Question: at which biaxial strain in the (10-10) plane does the Young's modulus of BN (wurtzite) reach 1000.1 GPa, within 6.0 GPa? We answer this with PBEsol calculations in Quantum ESPRESSO 7.5. Only the settings -3.6, -2.4, -1.2 and 0 % are available for runs.

Starting point: −2.4 %. This gives 957.4 GPa.
The value is below the target. To find the direction, a second run is made at −1.2 %. The result is 917.5 GPa.
The last two runs suggest, by a straight line, a setting of about −3.7 %. The closest we can use is −3.6 %. It gives 996.1 GPa.
The target is met at −3.6 %, which gives 996.1 GPa. The search took three runs.

All runs from this page are collected here. They appear in the order they were made.

```
strain (%)  Young's modulus (GPa)
−2.4                        957.4
−1.2                        917.5
−3.6                        996.1
```